This search looks for the strain along [0001] under uniaxial stress at which the maximum zone-centre phonon frequency without LO shift of NiTe (NiAs type) equals 252 cm⁻¹, with a tolerance of 2 cm⁻¹. The calculations are done with PBEsol in VASP 6.6.1. The accessible settings are limited to -3, -2, -1 and 0 %.

The first run, at 0 %, gives 215 cm⁻¹. A value too low at the extreme setting leaves settings on one side only. Of these, −2 % comes next. Its result is 238 cm⁻¹. A straight line through the last two runs reaches the target at about −3.2 %. The nearest available setting is −3 %, which gives 251 cm⁻¹. This is within the tolerance, and the search ends.